There are 8 crystals that contain antimony to choose from. We look for one with a maximum atomic spin moment of 4.7 μB, within 0.2 μB, calculating one candidate at a time with PBE+U in VASP.

The following table gives the volume per atom of the candidates. The values come from earlier calculations.

| candidate | structure | volume per atom (Å³) |
|---|---|---|
| NaNi2SbO4 | P4/nmm | 15.2 |
| Sr2GdSb2As2 | Fdd2 | 30.2 |
| EuNb2Sb2O9 | Cmc2_1 | 14.7 |
| CsV3SbO9 | Pmn2_1 | 13.6 |
| VSbO4 | I4_1md | 11.5 |
| LiNiSbO4 | Imma | 11.5 |
| Mn6FeSbO12 | Cm | 11.1 |
| Eu5Al2Sb6 | Pbam | 32.4 |

Earlier results for crystals that contain antimony show that those with a larger volume per atom mostly have a larger maximum atomic spin moment. This trend guides the choice of the next candidate.

For LiNiSbO4, the first candidate, the calculation yields 1.8 μB.

The result falls short of the target. We therefore turn to NaNi2SbO4, whose volume per atom of 15.2 Å³ is larger. Its value is 1.8 μB.

Since the value is too low, the next candidate should have a larger volume per atom. For Sr2GdSb2As2 (30.2 Å³), the result is 6.9 μB.

After three runs, the search has not found the wanted crystal. The results and the guiding rule place its volume per atom between 15.2 Å³ and 30.2 Å³, with 4.7 μB as the aim. No untried candidate falls in this interval. The nearest value came from Sr2GdSb2As2, with 6.9 μB.